Finding a crystal with a chosen volume per atom among crystals that contain rubidium

This search covers 11 crystals that contain rubidium. The goal is a volume per atom of 33.3 Å³, within 1.0 Å³. Candidates are calculated one at a time with PET-OMat-S in UPET 0.3.1.

For all candidates, the mean atomic mass is known in advance. It is listed below.

| candidate | mean atomic mass (u) |
|---|---|
| Rb2Mg2BiSb (P4mm) | 92 |
| Rb5Cd2As3 (I4/mmm) | 88 |
| Cs2RbGa9 (I-4m2) | 82 |
| RbNa (CsCl type) | 54 |
| RbMnCuN2 (P-4m2) | 46 |
| RbK3Na4Te4 (P-43m) | 67 |
| RbAlCuN2 (P-4m2) | 41 |
| CsRbGa2S4 (C2) | 61 |
| Cs3Rb2KBr3Cl3 (Cmm2) | 80 |
| RbB2C6 (Amm2) | 20 |
| Rb2Li2SeS (Pmm2) | 49 |

We know something about crystals that contain rubidium from earlier results. Their mean atomic mass and volume per atom mostly rise together. So a candidate with a higher mean atomic mass likely has a larger volume per atom.

Cs2RbGa9 is calculated first. Its volume per atom is 26.8 Å³. Too low. We move to a higher mean atomic mass and choose Rb2Mg2BiSb (92 u). The result is 36.0 Å³. A straight line through the last two results puts the target at a mean atomic mass of about 89 u. Of the remaining candidates, Rb5Cd2As3 comes nearest, with 88 u. It gives 34.8 Å³. Look at the range of mean atomic mass that the search points to. It runs from 82 u to 88 u. This range follows from the results so far and from the rule that guided the search. None of the remaining candidates lies in it. Of all crystals tried in the three runs, Rb5Cd2As3 came nearest, at 34.8 Å³. So the search ends without finding the wanted crystal.